### A screen of crystals of two elements by minimum direct gap

The target is a minimum direct gap of 1.072 eV, within 0.100 eV. There are 9 crystals of two elements to choose from. Candidates are calculated one by one, using HSE06 in the unnamed code. A separate method was used for the structures. They were relaxed with r2SCAN first.

Each candidate comes with a known mean atomic mass. The values are listed here.

| candidate | mean atomic mass (u) |
|---|---|
| Sc2O3 (C2/m) | 28 |
| ZnTe (P6_3mc) | 96 |
| ZnS (P6_3mc) | 49 |
| WSi2 (P6_222) | 80 |
| TiO2 (P4_2/nmc) | 27 |
| MgTe (P4_2/mnm) | 76 |
| GaN (zinc blende) | 42 |
| Ag2S3 (Fdd2) | 62 |
| InTe (I4/mcm) | 121 |

Among crystals of two elements, a higher mean atomic mass mostly goes with a smaller minimum direct gap. Earlier results show this. We use it to pick the next candidate. The first calculation is for TiO2. It gives a minimum direct gap of 4.099 eV. That is too high. So the next crystal should have a higher mean atomic mass. The choice is WSi2, with a mean atomic mass of 80 u. It gives 1.121 eV. The search ends here. This crystal is the one sought.